We want to find the share of Os replaced by Co at which Os (hcp) has a volume per atom of 10.65 Å³, give or take 0.20 Å³. To do so, we run calculations with PBEsol in VASP. The calculations can only be carried out at a fixed set of settings, namely 0, 16.7, 66.7, 83.3 and 100 %.

A first calculation at 16.7 % yields 13.34 Å³. The value is above the target, but from one run we cannot yet tell which way the setting should change. A second run at 83.3 % gives 10.75 Å³. The target of 10.65 Å³ has now been reached closely enough, and the search finishes after two runs.